Candidates from crystals of space group P3m1 with a required maximum zone-centre phonon frequency without LO shift

This search goes through 9 crystals of space group P3m1 to find one with a maximum zone-centre phonon frequency without LO shift of 421.59 cm⁻¹ within 10.00 cm⁻¹. The calculations use PBE+D3 in CP2K, one crystal at a time. The following table lists the bulk modulus of each candidate, taken from earlier calculations.

```
candidate   bulk modulus (GPa)
AlIn2AsP2                 64.4
Al3SbAsP                  65.3
AlIn3SbAs3                50.8
Cd2Hg2TeS3                49.8
Ag2PbAsI                  34.2
Sn2TeSeS2                 29.1
HgCdSe2                   48.7
GaIn2Sb3                  42.6
GaInAsN                   83.8
```

Among crystals of space group P3m1, a higher bulk modulus has mostly gone together with a higher maximum zone-centre phonon frequency without LO shift in earlier results. The search uses this as a guide.

1. We start with Ag2PbAsI, which gives 185.35 cm⁻¹.
2. The result lies below the target. We therefore move to a higher bulk modulus and calculate Al3SbAsP (65.3 GPa), which yields 425.81 cm⁻¹.

This crystal is the one sought, and the search ends with two runs in total.